We seek the share of Cd replaced by Hg at which CdS (wurtzite) has a volume per atom of 26.258 Å³, within 0.050 Å³. The answer comes from rev-vdW-DF2 calculations in CP2K. The calculations can be done at 0, 33.3, 50, 83.3 and 100 % only.

The first run, at 0 %, gives 25.964 Å³. The search started from an extreme setting. That run gave a value that was too low. All remaining settings therefore lie on one side. The next choice was 50 %, which gave 26.402 Å³.

Drawing a straight line through the last two results gives about 34 %. The run at 33.3 %, the nearest setting, yields 26.253 Å³. This is close enough to the target of 26.258 Å³. The search stops here.

The table shows the full set of runs in their original order.

| share replaced (%) | volume per atom (Å³) |
|---|---|
| 0 | 25.964 |
| 50 | 26.402 |
| 33.3 | 26.253 |